## Which of the crystals that contain cadmium meets the band gap requirement

The task is to find which of 11 crystals that contain cadmium has a band gap of 1.0 eV, within 0.1 eV. We calculate the band gap one candidate at a time with MS2 in GPAW 26.7.0.

For each candidate, the mean nearest-neighbour distance is known from earlier calculations and appears in the following table.

```
candidate    structure  mean nearest-neighbour distance (Å)
CdZnS2           P-4m2                               2.3977
BaCd2As2         P-3m1                               2.8502
Cd2TeSe          P-4m2                               2.7007
CdSiAs2          I-42d                               2.4309
MgCdTe2          P-3m1                               2.9787
CdAsP       I2_12_12_1                               2.4217
Zn5CdSe2S4        P3m1                               2.3643
CdPd         CsCl type                               2.7818
Cd5HgS6             Pm                               2.5444
In2CdS4         spinel                               2.5631
CdTe         NiAs type                               3.0112
```

Within crystals that contain cadmium, a larger mean nearest-neighbour distance mostly means a smaller band gap, as earlier results show. This trend steers the selection. The first candidate is CdSiAs2, with a band gap of 1.2 eV. The result exceeds the target. We move to a larger mean nearest-neighbour distance and take Cd5HgS6 (2.5444 Å), which yields 1.1 eV. That value meets the target, which identifies this crystal and ends the search.